### Finding the biaxial strain in the (001) plane that gives ZnTe (zinc blende) the wanted minimum direct gap

To find the biaxial strain in the (001) plane that brings the minimum direct gap of ZnTe (zinc blende) to 1.277 eV, within a tolerance of 0.002 eV, a sequence of PBEsol calculations was run with SIESTA 5.4.2. Because runs can be performed only at -1, -0.5, 0, +0.5 and +1 %, the discussion that follows is confined to these settings.

At 0 %, the initial calculation yields 1.266 eV. Being too low, the value calls for a second run to find the direction, and at -1 % this yields 1.276 eV. The result is therefore close enough to the target, and the search concluded after two runs.